# A search of crystals of space group Cm that contain tin by maximum zone-centre phonon frequency without LO shift

Which of 10 crystals of space group Cm that contain tin has a maximum zone-centre phonon frequency without LO shift of 494.5 cm⁻¹, within 10.0 cm⁻¹? To find out, I calculated the maximum zone-centre phonon frequency without LO shift for one candidate at a time. I used PET-OMAD-S in UPET.

The following table gives the mean atomic mass of each candidate, which is already known.

| candidate | mean atomic mass (u) |
|---|---|
| Ge9Sn | 77.2 |
| Si8GeSn3 | 54.5 |
| In2Ag2Sn | 112.8 |
| HfGeSn2As4 | 98.5 |
| Tl2CdSnSb4 | 140.9 |
| In2CdSnSb4 | 118.5 |
| Ga2CdSnSb4 | 107.2 |
| TiSn3Se4S4 | 70.7 |
| Si4GeSn | 50.6 |
| Si4Ge5Sn2C | 60.4 |

Earlier results for crystals of space group Cm that contain tin show a trend. Those with a higher mean atomic mass mostly have a lower maximum zone-centre phonon frequency without LO shift. We use this to guide the choice.

The first candidate is Ge9Sn. Its maximum zone-centre phonon frequency without LO shift comes out as 276.0 cm⁻¹. The result falls short of the target. The next crystal needs a lower mean atomic mass. Si4GeSn fits this with 50.6 u. Its result is 487.9 cm⁻¹. This crystal meets the target. No further candidates need to be checked.